## Screening crystals that contain silicon for a target mean nearest-neighbour distance

Which crystal should we pick? The candidates are 14 crystals that contain silicon. The goal is a mean nearest-neighbour distance of 2.65 Å, within 0.03 Å. We compute the mean nearest-neighbour distance of each candidate separately, with PET-OMat-S in UPET. The mean atomic mass needs no new calculation. Here are the known values for all candidates.

| candidate | structure | mean atomic mass (u) |
|---|---|---|
| CoNi3SiGe | P3m1 | 56.0 |
| HfNi6Si3Ge3 | P-6m2 | 64.1 |
| PtSi | CsCl type | 111.6 |
| DyNi2Si2 | I4/mmm | 67.2 |
| Si3GeC2 | P6_3mc | 30.2 |
| BaSi2 | I4_1/amd | 64.5 |
| Si3GeC2 | Cm | 30.2 |
| Si7Ge2Pb | R3m | 54.9 |
| Si2Pb3C3 | P3m1 | 89.2 |
| VSi3C4 | P3m1 | 22.9 |
| CoNi3Si2Ge2 | P4mm | 54.6 |
| LiZrSiP | P4/nmm | 39.3 |
| Zr3TiAl3Si | Pm | 53.8 |
| Si7GeSn2C2 | Cm | 44.2 |

In earlier results for crystals that contain silicon, mean atomic mass and mean nearest-neighbour distance mostly rise together. So we pick candidates by their mean atomic mass. Candidate one is HfNi6Si3Ge3, with a result of 2.43 Å. Since the value is too low, a crystal with a higher mean atomic mass is chosen next. This is Si2Pb3C3, with 89.2 u, and it gives 2.15 Å. This is a setback. Si2Pb3C3 took us away from the target, against the rule of thumb. The mean atomic mass alone does not decide the result. We go on. To bring the value up, the next candidate has a higher mean atomic mass: PtSi (111.6 u). The result is 2.66 Å. This crystal meets the target, 2.65 Å, and we stop after three runs.